Screening crystals that contain aluminium for a wanted effective hole mass

Target: an effective hole mass of 0.63 mₑ, within 0.06 mₑ, for one of 10 crystals that contain aluminium. Calculations are done one at a time with r2SCAN in the unnamed code. From previous calculations, the band gap of each candidate is listed below.

| candidate | band gap (eV) |
|---|---|
| Al3SbAsP (Imm2) | 1.4 |
| AlP (zinc blende) | 1.9 |
| Al3Ga2InSb6 (P3m1) | 0.3 |
| Al2TeS2 (I4_1md) | 3.1 |
| AlGaS3 (R-3) | 2.0 |
| YSc3Al4In4N12 (P3m1) | 2.1 |
| AlGa2In2Sb5 (I-4m2) | 0.4 |
| NaAlO2 (P4_12_12) | 4.4 |
| LaScAl2O6 (R32) | 4.2 |
| Al4GaAsP4 (R3m) | 1.7 |

Among crystals that contain aluminium, a larger band gap mostly goes with a larger effective hole mass, according to earlier results. The choice follows this.

1. Run 1 is Al3SbAsP. Result: 0.27 mₑ.
2. The result is below target. Next comes AlGaS3, whose band gap is larger at 2.0 eV, and it gives 0.63 mₑ.

This is the crystal that was looked for, so the search stops here.